Search over strain along [001] under uniaxial stress for a target mean nearest-neighbour distance of Al2GaInN4 (Cm)

Search over strain along [001] under uniaxial stress for Al2GaInN4 (Cm). Target mean nearest-neighbour distance: 1.929 Å within 0.001 Å. Each run is a PET-MAD-S 1.6 calculation in UPET. The available settings are 0, +1.5, +3 and +4.5 %. No others can be run.

Starting point: 0 %. Result: 1.924 Å.

Current value: too low. Since stretching a crystal usually moves its atoms apart, the search moves toward +1.5 %. The run at +1.5 % gives 1.929 Å. The target was 1.929 Å. This result is within the tolerance. No further runs are needed.